# Searching among crystals of space group P6_3/mmc for a crystal with a given mean nearest-neighbour distance

Here I look among 12 crystals of space group P6_3/mmc for one with a mean nearest-neighbour distance of 2.90 Å within 0.04 Å, calculating each candidate in turn with PBEsol in the unnamed code.

The mean atomic mass of each candidate is already known and listed below.

| candidate | mean atomic mass (u) |
|---|---|
| V2InN | 57.68 |
| BaNbS3 | 65.28 |
| HfCr2 | 94.16 |
| Ga2O3 | 37.49 |
| LuTaN2 | 95.98 |
| In3Ni | 100.79 |
| Mg3ZnAg2 | 59.01 |
| Zr2SnC | 78.29 |
| Ru3Mo | 99.79 |
| InSiPb | 116.70 |
| Zr2InC | 77.32 |
| MgCN2 | 16.08 |

In earlier results for crystals of space group P6_3/mmc, the mean nearest-neighbour distance is mostly larger when the mean atomic mass is higher. This tells me which candidate to try.

First I calculate Ga2O3: 1.95 Å.

The result is below the target. Next I try InSiPb, whose mean atomic mass is higher (116.70 u), and obtain 3.02 Å.

The straight line through the last two results crosses the target at a mean atomic mass of about 107.82 u. I therefore calculate In3Ni (100.79 u), which gives 2.58 Å.

Answer: no match found. Going by the results so far and the rule I followed, the mean atomic mass of the wanted crystal should lie between 100.79 u and 116.70 u. No untried candidate falls in this interval. The nearest value came from InSiPb, with 3.02 Å.